At which share of Ti replaced by W does the lattice parameter a of TiTeSe (single layer) reach 3.5435 Å, within 0.0080 Å? We answer this with calculations using PBEsol in the unnamed plane-wave code. The calculations can be done only at 0, 33.3, 66.7 and 100 %.

The first run is at 66.7 %. It gives 3.4522 Å. The value falls short of the target. A second run is needed to see the trend. At 0 % we get 3.5435 Å. This value is close enough to the target. No further runs are needed.